Question: which of 12 phosphorus-doped crystals has a maximum gap near the Fermi level of 3.2 eV, within 0.1 eV? The maximum gap near the Fermi level is calculated with GFN1-xTB in tblite, one candidate at a time.

The table lists the change in volume per atom of each candidate. The values come from earlier calculations.

```json
[
  {"candidate": "Si2GeC3", "crystal structure": "P3m1", "defect": "P-doped, cell of 24 atoms", "change in volume (%)": -0.4},
  {"candidate": "MoS2", "crystal structure": "P6_3/mmc", "defect": "P-doped, +1% biaxial strain in the (0001) plane, cell of 24 atoms", "change in volume (%)": -1.2},
  {"candidate": "W3MoSe4S4", "crystal structure": "P-6m2", "defect": "P-doped, cell of 36 atoms", "change in volume (%)": -0.9},
  {"candidate": "AlB5N6", "crystal structure": "Cm", "defect": "P-doped, cell of 48 atoms", "change in volume (%)": 3.5},
  {"candidate": "BN", "crystal structure": "zinc blende", "defect": "P-doped, cell of 54 atoms", "change in volume (%)": 3.6},
  {"candidate": "WS2", "crystal structure": "P6_3/mmc", "defect": "P-doped, +2% biaxial strain in the (0001) plane, cell of 24 atoms", "change in volume (%)": -1.6},
  {"candidate": "Si5PbC6", "crystal structure": "Cm", "defect": "P-doped, cell of 24 atoms", "change in volume (%)": -1.2},
  {"candidate": "Si4SnC5", "crystal structure": "P3m1", "defect": "P-doped, cell of 30 atoms", "change in volume (%)": 4.5},
  {"candidate": "SiC", "crystal structure": "P6_3mc", "defect": "P-doped, +1.2% biaxial strain in the (0001) plane, cell of 32 atoms", "change in volume (%)": -0.3},
  {"candidate": "WSeS", "crystal structure": "P3m1", "defect": "P-doped, cell of 48 atoms", "change in volume (%)": -0.6},
  {"candidate": "W2SeS3", "crystal structure": "Pmm2", "defect": "P-doped, cell of 24 atoms", "change in volume (%)": -1.7},
  {"candidate": "GeC", "crystal structure": "P3m1", "defect": "P-doped, cell of 30 atoms", "change in volume (%)": 5.3}
]
```

For phosphorus-doped crystals, a larger change in volume per atom mostly goes with a larger maximum gap near the Fermi level. We use this to pick the next candidate.

Start with P-doped WSeS. Result: 0.8 eV. Since the result is too low, the next candidate has a larger change in volume per atom. This is P-doped AlB5N6, with 3.5 %. Its result: 3.2 eV. That is close enough to 3.2 eV. This crystal is the answer.